Which of 10 crystals of space group P3m1 has an elastic constant C12 of 17 GPa, within 1 GPa? The elastic constant C12 is calculated for one candidate at a time with PET-OMat-S+D3(BJ) in UPET 0.3.1.

From earlier calculations, the volume per atom of every candidate is already known, as listed below.

```
candidate,volume per atom (Å³)
Bi5SbTe7Se2,32.22
Zn2BeSeS2,18.62
ScAlGaN3,9.67
Al3Ga5Te8,30.02
Al6Ga2Te2Se3S3,24.61
In4SeS3,27.12
Hf3SeS5,21.96
Zn2Hg2TeSe2S,26.31
Be2BiI,25.19
Al3Ga5Te2Se3S3,24.50
```

Guiding the choice is a trend seen in earlier results for crystals of space group P3m1: a larger volume per atom mostly goes with a lower elastic constant C12. For ScAlGaN3, the first candidate, the result is 139 GPa. With the value above the target, Al3Ga5Te8 is tried next for its larger volume per atom of 30.02 Å³. The result is 17 GPa. At 17 GPa, the value for Al3Ga5Te8 meets the target of 17 GPa, found after two runs.